### Finding a wanted linear thermal expansion coefficient at 300 K among crystals of space group Pm-3m that contain lead

In this section I look among 11 crystals of space group Pm-3m that contain lead for one whose linear thermal expansion coefficient at 300 K is 18.2 ×10⁻⁶/K, to within 0.2 ×10⁻⁶/K. Each candidate was calculated in turn with PBEsol, using VASP 6.6.1.

The table below gives the Debye temperature for each candidate, as obtained in earlier calculations.

| candidate | elastic Debye temperature (K) |
|---|---|
| SrPb3Te4 | 180 |
| Mg3PbS4 | 388 |
| SnPb3Te4 | 194 |
| Mg8SiPb3 | 267 |
| SrPb3Se4 | 208 |
| Mg8GePb3 | 263 |
| Cd3PbF8 | 274 |
| SrPb3S4 | 242 |
| Y3PbC | 349 |
| Mg8Ge3Pb | 364 |
| Sn3PbTe4 | 215 |

Earlier results for crystals of space group Pm-3m that contain lead show that those with a higher Debye temperature mostly have a smaller linear thermal expansion coefficient at 300 K. I use this to guide the choice of the next candidate. A first calculation, for SrPb3Se4, gives 21.0 ×10⁻⁶/K. The result is above the target. Moving to a higher Debye temperature, I took Mg8GePb3, at 263 K, which gives 18.1 ×10⁻⁶/K. With this, I have found the crystal sought. The search took two runs.